Goal: one of 11 crystals of three elements with a formation energy of -0.6226 eV/atom, within 0.1000 eV/atom. Candidates are calculated singly with LDA in ABINIT.

The table gives the mean nearest-neighbour distance of each candidate, taken from earlier calculations.

| candidate | mean nearest-neighbour distance (Å) |
|---|---|
| Ga2CO (P-6m2) | 1.9941 |
| InNiSb (half-Heusler) | 2.6523 |
| ZnIn2Se4 (I-4) | 2.4734 |
| BaSrAl8 (Cmmm) | 2.7776 |
| ZrGe3O8 (P2/m) | 1.8956 |
| Zr2CO (R-3m) | 2.2711 |
| TiNbN2 (P-6m2) | 2.1494 |
| CaPbF6 (Fm-3m) | 2.0726 |
| HfSi3O8 (R3m) | 1.6218 |
| Sr4Te3O (Pm-3m) | 3.1513 |
| In3As2N (I-4m2) | 2.4033 |

Earlier results for crystals of three elements show that those with a larger mean nearest-neighbour distance mostly have a higher formation energy. I use this to choose the next candidate.

My first run is for InNiSb, and the result is -0.1944 eV/atom. Too high, so I move to a smaller mean nearest-neighbour distance and pick ZnIn2Se4 (2.4734 Å). The result is -0.5533 eV/atom. That matches the target of -0.6226 eV/atom within the tolerance, and I stop after two runs.